# Search over biaxial strain in the (11-20) plane for a target minimum direct gap of Al2GaAs3 (P3m1)

I wanted to find the biaxial strain in the (11-20) plane at which the minimum direct gap of Al2GaAs3 (P3m1) reaches 1.57 eV, within 0.02 eV, using HSE06 calculations in VASP. All structures used here had first been relaxed with PBEsol. Calculations can be carried out at 0, +0.8, +1.6 and +2.4 % and at no other setting.

I started at 0 % and obtained 1.99 eV. Because the first result was too high at the extreme setting, only one side of the range is left to search. I took +0.8 % next and obtained 1.87 eV. The linear estimate from the two latest runs is +2.80 %. Taking the nearest setting, +2.4 %, I obtained 1.58 eV. The result lies within the tolerance of the target, so no further runs are needed.

I summarize the runs in the table that follows, keeping the order in which they were run.

| strain (%) | minimum direct gap (eV) |
|---|---|
| 0 | 1.99 |
| 0.8 | 1.87 |
| 2.4 | 1.58 |